# Searching indium-doped crystals that contain fluorine for a wanted maximum gap near the Fermi level

The aim here is to find, among 9 indium-doped crystals that contain fluorine, one with a maximum gap near the Fermi level of 1.794 eV to within 0.100 eV. Each candidate is calculated in turn using PBEsol in GPAW 26.7.0. The distance to the site's neighbours of every candidate is already known from earlier calculations. The table below collects these values.

```
candidate  crystal structure                                                                defect  mean distance to neighbours (Å)
KGaF4                  I-4m2                                            In-doped, cell of 30 atoms                             2.00
SrCaF4                  R-3m  In-doped, −1.5% biaxial strain in the (0001) plane, cell of 24 atoms                             2.42
YF3                ReO3 type                                            In-doped, cell of 32 atoms                             2.10
PbF2                    Pnma                                            In-doped, cell of 24 atoms                             2.42
CdSnF6                   R-3                                            In-doped, cell of 32 atoms                             2.14
Cs2AgBiF6              Fm-3m                                            In-doped, cell of 40 atoms                             2.55
SnF2                P4_12_12                                            In-doped, cell of 24 atoms                             2.19
Cd2HgF6                P-3m1                                            In-doped, cell of 36 atoms                             2.22
Mg3CdF8                 Cmcm                                            In-doped, cell of 24 atoms                             2.19
```

The choice is guided by earlier results for indium-doped crystals that contain fluorine: those whose distance to the site's neighbours is larger mostly have a maximum gap near the Fermi level that is smaller.

The first candidate is In-doped Mg3CdF8, with a maximum gap near the Fermi level of 3.838 eV. Too high, so a larger distance to the site's neighbours is called for. The next choice is In-doped SrCaF4, at 2.42 Å, and it yields 3.870 eV. Here the trend fails: In-doped SrCaF4 lands further from the target, so factors other than the distance to the site's neighbours must play a part. The search goes on. With the result above the target, we try In-doped Cs2AgBiF6, whose distance to the site's neighbours of 2.55 Å is larger. Its result is 1.836 eV. That makes it the crystal the search was after, and it ends after three runs.